Using PBEsol in VASP 6.6.1, the electron affinity was calculated for one candidate at a time, to find which of 9 films with (100) faces that contain selenium reaches 3.906 eV, within 0.030 eV. The band gap of each candidate is known from earlier calculations and listed below.

```
candidate,crystal structure,film,band gap (eV)
Mg5Zn10Te9Se6(100),–,"11 Å, Se at the surface",1.55
Cd5TeSe2S2(100),Imm2,4.3 Å,2.02
Pb2SeS(100),Pmn2_1,6.4 Å,0.53
Hf5Se2O8(100),–,"12 Å, Se at the surface",0.28
Te8Se(100),C2,11.1 Å,0.58
Zn3CdHgSe5(100),Imm2,4.1 Å,1.71
Pb5TeSe4(100),C2/m,18.9 Å,0.48
SnPb2Te2Se(100),Imm2,4.4 Å,0.72
CdCu2GeSe4(100),I-42m,5.7 Å,0.79
```

For films with (100) faces that contain selenium, previous calculations suggest a simple rule: where the band gap is larger, the electron affinity is mostly smaller. The next candidate is picked accordingly.

Starting with Pb5TeSe4(100), the calculated electron affinity is 4.015 eV. Too high, so we looked for a larger band gap. The choice is Te8Se(100), whose band gap is 0.58 eV, and the result is 4.218 eV. Here Te8Se(100) moved the result away from the target, against expectation from the rule of thumb. The band gap alone does not settle it, and we go on. Since the value is too high, the next candidate should have a larger band gap. That is CdCu2GeSe4(100), at 0.79 eV, and it yields 4.461 eV. The result for CdCu2GeSe4(100) moved away from the target, against the rule of thumb, so the band gap is not all that matters. The search continues. Since the value is too high, the next candidate should have a larger band gap. That is Mg5Zn10Te9Se6(100), at 1.55 eV, and it yields 3.894 eV. That matches the target of 3.906 eV, and the search ends with this crystal.